The task is to pick, from 10 crystals of space group P2_1/m that contain sulfur, a crystal with a band gap of 0.92 eV within 0.04 eV. We calculate the band gap with PBE in CP2K, one candidate at a time.

We begin from the volume per atom of each candidate, known from earlier calculations and shown in the table below.

```
candidate,volume per atom (Å³)
ZrHfS4,20.363
Fe2SeS,15.719
Re2SbS2,18.967
ZrTiS4,19.274
HfTiS4,18.818
Zn2SeS,23.509
NbMoS3,17.574
TaNbS5,30.264
Co2SeS,16.499
Mo2SbS2,19.741
```

Earlier results help here. Among crystals of space group P2_1/m that contain sulfur, those whose volume per atom is larger mostly have a band gap that is larger, and this guides the choice.

Starting with Mo2SbS2, we obtain 0.00 eV.

The result is too low. Following the rule of thumb, we pick TaNbS5, which has a larger volume per atom of 30.264 Å³, and obtain 0.91 eV.

The result agrees with 0.92 eV within the tolerance, so this is the crystal that was sought.